Using PBEsol+D3 in SIESTA, runs on Ga4As3P (R3m) are made at several values of biaxial strain in the (0001) plane until the band gap comes to 0.516 eV, within 0.008 eV. The structures used here are those obtained from a relaxation with PBE. The accessible settings are limited to -0.5, 0, +0.5 and +1 %, and the answer is therefore confined to these values.

A first calculation was made at 0 %. It gave 0.474 eV. The value falls short of the target, and one run alone does not indicate the direction. A second run at +1 % gave 0.361 eV. The last two results, joined by a straight line, indicate roughly -0.37 %. At -0.5 %, the closest setting, the result was 0.518 eV. The result agrees with the target of 0.516 eV within the tolerance, so no further runs are needed. The search took three runs.